We're looking through 13 crystals of space group P3m1 for an elastic constant C11 of 124.9 GPa, with a tolerance of 5.0 GPa. The elastic constant C11 of each candidate is calculated with PBE in SIESTA as we go.

From earlier calculations we already know the mean nearest-neighbour distance of each candidate:

| candidate | mean nearest-neighbour distance (Å) |
|---|---|
| ScInN2 | 2.134 |
| YScN2 | 2.192 |
| MgZn2CdO4 | 2.019 |
| La2MgAu2Sn | 2.961 |
| MgCdNF | 2.089 |
| ZnHgS2 | 2.440 |
| PdPtBiSb | 2.802 |
| WMoCO | 2.022 |
| ZnPbTeSe | 2.713 |
| Mg3Zn2CdSe6 | 2.565 |
| Si3Sn | 2.446 |
| V2GeSn | 2.556 |
| AlGa2SbN2 | 2.084 |

We can lean on earlier results here. For crystals of space group P3m1, a larger mean nearest-neighbour distance mostly comes with a lower elastic constant C11.

Starting with YScN2, we get an elastic constant C11 of 179.2 GPa. That is too high, so a crystal with a larger mean nearest-neighbour distance comes next: Si3Sn, with a mean nearest-neighbour distance of 2.446 Å. It gives 127.4 GPa. Here we have it: this crystal is the one we wanted.